Here the question is at what strain along [001] under uniaxial stress the density of TiV2WO8 (P2/m) comes to 5.766 g/cm³ within 0.005 g/cm³, and it is answered by MACE-MPA-0 calculations run in MACE. Runs are restricted to -3, -1.5, 0, +1.5 and +3 %.

Starting at 0 %, the calculation yields 5.742 g/cm³. It is known that stretching a crystal usually lowers its density. With the current value too low, -1.5 % is chosen next and yields 5.769 g/cm³. Since this is within the tolerance, no further runs are needed, and the search is complete after two runs. To obtain 5.766 g/cm³ exactly, interpolation between the runs suggests a setting of about -1.33 %.